# Zr (hcp): matching a target in-plane stress through the biaxial strain in the (10-10) plane

We searched for the biaxial strain in the (10-10) plane at which Zr (hcp) had an in-plane stress of 3.8 GPa, allowing a deviation of 0.5 GPa. All runs used r2SCAN in VASP. We restricted ourselves to -3, -1.5, +1.5 and +3 %, because no calculations could be carried out at any other setting.

At −3 %, the first calculation gave −4.8 GPa.

At this point the value was too low. We knew that more stretching needs more tensile stress, so we chose +1.5 % as the next setting, on the side that this pointed to. It gave 2.6 GPa.

That step was in the right direction but too short, so we continued to +3 %. It gave 5.1 GPa.

The search finished with no match. Between the neighbouring settings +1.5 % and +3 % the result passed through the target of 3.8 GPa, but neither run came within the tolerance. The closer of the two was +1.5 %, which gave 2.6 GPa. A straight line through both results reached the target at about +2.2 %.